The target is a Young's modulus of 107.9 GPa, with a tolerance of 3.0 GPa. We compute candidates from 10 crystals of space group P-43m one after the other, using PBEsol+D3(BJ) in SIESTA 5.4.2.

The following table gives the mean nearest-neighbour distance of the candidates, as obtained in earlier calculations.

```
candidate,mean nearest-neighbour distance (Å)
Zn4Te3Se,2.530
MgCd3S4,2.467
Zn4SeS3,2.337
Na5Li3Te4,2.950
Mg3ZnO4,1.975
GaIn3P4,2.437
MgZn3O4,1.963
In3BP4,2.226
Mg3CdS4,2.451
Cs4SeS4,2.876
```

Among crystals of space group P-43m, a larger mean nearest-neighbour distance has mostly gone together with a lower Young's modulus in earlier results, and the search makes use of this.

The first candidate is MgCd3S4, and its Young's modulus comes out as 41.2 GPa.

Too low. Next comes Mg3ZnO4, with a smaller mean nearest-neighbour distance of 1.975 Å. We obtain 108.9 GPa.

This crystal matches the target of 107.9 GPa, and the search stops after two runs.